# Finding the biaxial strain in the (010) plane at which Si2Ge3Pb (C222) has the required density

The aim is to find the biaxial strain in the (010) plane at which the density of Si2Ge3Pb (C222) comes to 5.202 g/cm³, within 0.020 g/cm³, using PBE calculations in VASP. The accessible settings are limited to -3, -1.5, 0, +1.5 and +3 %, and no intermediate values can be run.

The first run, at 0 %, gives 5.303 g/cm³. Because stretching a crystal usually lowers its density, a value that is too high indicates which side to search next. The choice is +1.5 %, giving 5.209 g/cm³. That result lies within the tolerance, so the search stops here after two runs.